Target: minimum direct gap of Si4SnC5 (P3m1) equal to 2.383 eV, within 0.004 eV. The strain along [1-100] under uniaxial stress needed is found from PBEsol calculations in GPAW 26.7.0. The available settings are limited to 0, +1, +2 and +3 %.

At 0 %, 2.464 eV is obtained.
The first run was made at an end of the available range and gave a value that was too high, so only settings on one side remain. +1 % was run next and gave 2.436 eV.
A straight line through the last two runs reaches the target at about +2.9 %. The nearest available setting, +3 %, gives 2.383 eV.
This is within the tolerance, and the search ends.